To identify which of 12 crystals that contain cobalt has a degree of spin polarisation near the Fermi level of 72.33 %, within 2.00 %, candidates are calculated singly with PBE+U in GPAW 26.7.0. The calculations used structures previously relaxed with PBEsol. The candidates and their known mean atomic mass are as follows.

<table>
<tr><th>candidate</th><th>structure</th><th>mean atomic mass (u)</th></tr>
<tr><td>ZnCoSeO</td><td>P3m1</td><td>54.8</td></tr>
<tr><td>CaCoO3</td><td>cubic perovskite</td><td>29.4</td></tr>
<tr><td>Sr2FeCoO6</td><td>Fm-3m</td><td>38.6</td></tr>
<tr><td>Sr2FeCoO6</td><td>P4/mmm</td><td>38.6</td></tr>
<tr><td>Y2Co2S3O3</td><td>P-4m2</td><td>44.0</td></tr>
<tr><td>BaCoO3</td><td>P6_3/mmc</td><td>48.9</td></tr>
<tr><td>Li2MnCoO4</td><td>I-4m2</td><td>24.0</td></tr>
<tr><td>MnCoAg2O4</td><td>I-4m2</td><td>49.2</td></tr>
<tr><td>La2VCoS6</td><td>P4/mmm</td><td>58.0</td></tr>
<tr><td>La2VCoSe6</td><td>P4/mmm</td><td>86.2</td></tr>
<tr><td>MgCoO3</td><td>cubic perovskite</td><td>26.2</td></tr>
<tr><td>SrCoCO2</td><td>P4/mmm</td><td>38.1</td></tr>
</table>

As a guide, earlier data on crystals that contain cobalt show that the degree of spin polarisation near the Fermi level is mostly lower for those whose mean atomic mass is higher.

For La2VCoSe6, the first candidate, the degree of spin polarisation near the Fermi level comes out as 39.14 %.

The result is too low. The next candidate, La2VCoS6, has a lower mean atomic mass (58.0 u) and gives 33.76 %.

The result of La2VCoS6 did not follow the working rule and moved away from the target. Other factors besides the mean atomic mass are involved, and further candidates are calculated. Since the value falls short of the target, a crystal with a lower mean atomic mass is chosen next. This is Li2MnCoO4, at 24.0 u, which gives 76.65 %.

Drawing a straight line through the two latest results gives a mean atomic mass of roughly 27.4 u. Among the candidates left, MgCoO3 (26.2 u) is closest and gives 77.16 %.

For MgCoO3, the result departed from the target, in contrast to the expected trend. This shows that the mean atomic mass alone does not decide the result. The search continues. Since the value exceeds the target, a crystal with a higher mean atomic mass is chosen next. This is CaCoO3, at 29.4 u, which gives 71.19 %.

The result agrees with the target of 72.33 % within the tolerance. The search ends with this crystal.